At which biaxial strain in the (0001) plane does the mean nearest-neighbour distance of Ga2In3Sb4As (R3m) reach 2.6798 Å, within 0.0008 Å? We answer this with WC calculations in SIESTA 5.4.2. The accessible settings are restricted to -0.5, 0, +0.5 and +1 %.

We begin at 0 % and obtain 2.6752 Å. The current value is too low, and stretching a crystal usually moves its atoms apart. The search therefore moves to +1 %, with 2.6855 Å.

A straight line through the last two runs reaches the target at about +0.45 %. The nearest available setting, +0.5 %, gives 2.6803 Å. This meets the target of 2.6798 Å within tolerance, ending the search after three runs.

The table below lists every run in chronological order.

```
strain (%)  mean nearest-neighbour distance (Å)
0                                        2.6752
1                                        2.6855
0.5                                      2.6803
```